Using r2SCAN in the unnamed code, runs at several settings of the share of Ti replaced by Sn are made until the formation energy of ZrTiO4 (Pmma) lies within 0.0300 eV/atom of -3.4536 eV/atom. Calculations are available only at 0, 25, 50, 75 and 100 %.

At 25 %, the first run yields -3.2671 eV/atom. This lies above the target, and the direction is not yet known. The second run, at 75 %, gives -2.9362 eV/atom.

This step was in the wrong direction. Going to 0 %, on the opposite side, gives -3.4360 eV/atom. This run is within the tolerance, and the search concludes after three runs.